Screening of crystals with the wurtzite structure for maximum zone-centre phonon frequency without LO shift

The objective is to find, among 10 crystals with the wurtzite structure, a crystal whose maximum zone-centre phonon frequency without LO shift is 170 cm⁻¹ within 20 cm⁻¹. Each candidate is calculated separately with SevenNet-l3i5 in SevenNet.

Values of the bulk modulus from earlier calculations are available for all candidates and are tabulated below.

\begin{tabular}{lr}
\hline
candidate & bulk modulus (GPa) \\
\hline
GaN & 175.1 \\
InP & 60.3 \\
AlN & 197.8 \\
CdSe & 44.7 \\
CuCl & 50.7 \\
BN & 379.5 \\
MoN & 251.8 \\
InSb & 36.5 \\
CdTe & 36.7 \\
InAs & 49.9 \\
\hline
\end{tabular}

Within crystals with the wurtzite structure, earlier results show a higher maximum zone-centre phonon frequency without LO shift for most of those with a higher bulk modulus. This serves as a guide in choosing among the candidates.

The first candidate is GaN, whose maximum zone-centre phonon frequency without LO shift comes out as 653 cm⁻¹. To lower the result, the next crystal has a lower bulk modulus: InSb, at 36.5 GPa. Its calculation gives 156 cm⁻¹. This is the crystal that was sought, and the search ends.